## Finding the strain along the line at right angles to a shortest lattice vector under uniaxial stress that gives WMoS4 (single layer) the electron affinity we want

Which strain along the line at right angles to a shortest lattice vector under uniaxial stress gives WMoS4 (single layer) an electron affinity of 4.21 eV, to within 0.01 eV? We find out by calculating with r2SCAN in the unnamed code. Here the calculations cover -1.5, -0.75, 0, +0.75 and +1.5 % and no other settings.

At 0 %, our first calculation gives 4.25 eV. We need a lower value but can't tell the direction from one run, so we check +0.75 %. It gives 4.30 eV.

A straight line through our last two results says about -0.60 %. We pick -0.75 %, the setting nearest to it, and get 4.21 eV. We are within the tolerance now, so we can stop. In total it takes three runs.

Here are all the runs we just went through, in the order we made them.

```
strain (%)  electron affinity (eV)
0                             4.25
0.75                          4.30
-0.75                         4.21
```